Aim of this series: the pressure giving La2Y2Si3 (P-6m2) a volume per atom of 30.8 Å³ within 0.1 Å³, found from runs with r2SCAN in VASP 6.6.1. The runs were limited to 0, 1.5, 3 and 4.5 GPa. No other settings were possible.

Started at 0 GPa. Result: 31.7 Å³.

Result too high. Because pressure lowers the volume per atom, the search moved to 3 GPa, which returned 30.0 Å³.

From a straight line through the last two points, the target lay at about 1.6 GPa. At 1.5 GPa, the nearest available setting, the result was 30.8 Å³.

This result was close enough to the target of 30.8 Å³, within the tolerance, and the search was finished.

The table below records every run, in the order in which it was carried out.

| pressure (GPa) | volume per atom (Å³) |
|---|---|
| 0 | 31.7 |
| 3 | 30.0 |
| 1.5 | 30.8 |